The target is a minimum direct gap of 0.95 eV for MgSiAs2 (I-42d), to within 0.01 eV. The setting varied is pressure, and each run uses PBEsol in the unnamed code. The data cover the settings 0, 0.5, 1 and 2 GPa and no others.

A first calculation at 0 GPa returns 1.06 eV. Too high a value at the very first setting, which lies at one end of the range, leaves settings on one side only. Of these, 0.5 GPa is tried next and gives 1.04 eV.

The direction was right but the step too small. At 2 GPa, further on, the result is 0.95 eV. The search is complete after three runs, since the result lies within the tolerance.